# Which of the crystals that contain titanium meets the density requirement

Out of 13 crystals that contain titanium, one with a density of 8.345 g/cm³ is wanted, within 0.100 g/cm³. The density of each candidate is calculated separately, with PBEsol in GPAW 26.7.0.

The table below lists the mean atomic mass of each candidate, which is already known.

| candidate | mean atomic mass (u) |
|---|---|
| ZrTiO4 (P4/nbm) | 33.8 |
| Ti2Sn (P6_3/mmc) | 71.5 |
| ScHfTi2Si4 (Pm) | 53.9 |
| ZrTi2N3 (C2/m) | 38.2 |
| TiVCd3Cu3 (P4mm) | 78.3 |
| SrHfTiPbO6 (Pmmm) | 61.7 |
| TiSi3Ge4 (P-43m) | 52.8 |
| TiVB2 (Amm2) | 30.1 |
| ZrTi3N4 (Pm-3m) | 36.4 |
| SrZrTiPbO6 (Pmm2) | 53.0 |
| HfTiTaSi6 (P2) | 64.0 |
| BaTiAl2O6 (I-42m) | 33.5 |
| TiNbSn2O6 (I4mm) | 47.4 |

In earlier results for crystals that contain titanium, the mean atomic mass and the density mostly rise together, so that a higher mean atomic mass tends to mean a higher density. The candidates are picked with this in mind.

A first calculation for ZrTi3N4 gives a density of 6.015 g/cm³. That is too low. A candidate with a higher mean atomic mass is needed, so HfTiTaSi6 (64.0 u) comes next and gives 7.229 g/cm³. This is too low, so the next candidate has a higher mean atomic mass: TiVCd3Cu3, whose mean atomic mass is 78.3 u. It gives 8.384 g/cm³. The result lies within the tolerance, which makes this the crystal the search set out to find.